This brief searches 9 crystals that contain oxygen for an effective electron mass of 0.175 mₑ within 0.020 mₑ. Candidates are calculated one by one with AM05 in SIESTA 5.4.2. Below is the minimum direct gap of each candidate, taken from earlier calculations.

| candidate | structure | minimum direct gap (eV) |
|---|---|---|
| HfSiO4 | Cmmm | 1.70 |
| GaInO3 | R3c | 1.55 |
| SiO2 | P6_222 | 5.87 |
| HfGeO4 | P-42_1m | 2.17 |
| Zn4SiGeO8 | P3m1 | 1.95 |
| Mg3ZnSi2O8 | R-3m | 3.61 |
| Si2SnO6 | C2 | 3.40 |
| Mg2SiGeO6 | Cm | 3.40 |
| MgCdO2 | P3m1 | 0.82 |

For crystals that contain oxygen, earlier data link a larger minimum direct gap to a larger effective electron mass in most cases, and this steers the selection.

The first candidate is HfSiO4, with an effective electron mass of 0.512 mₑ.

That is too high. The next candidate has a smaller minimum direct gap: MgCdO2 (0.82 eV), which gives 0.191 mₑ.

The result is close enough to the target, and the search among crystals stops here.